Question: at which biaxial strain in the (100) plane does the mean nearest-neighbour distance of HfSiO4 (Cmmm) reach 1.8301 Å, within 0.0010 Å? The answer is obtained from PET-MAD-S 1.6 calculations in UPET. Calculations are available only at -2.4, -1.2, 0, +1.2 and +2.4 %.

Run 1: 0 %, result 1.8407 Å. The result is too high. The next setting, −2.4 %, was taken on the side indicated by the fact that stretching a crystal usually moves its atoms apart. It gave 1.8299 Å. The deviation from the target 1.8301 Å is within the tolerance, so the search stops here. Interpolation between the runs puts the exact value of 1.8301 Å at about −2.36 %.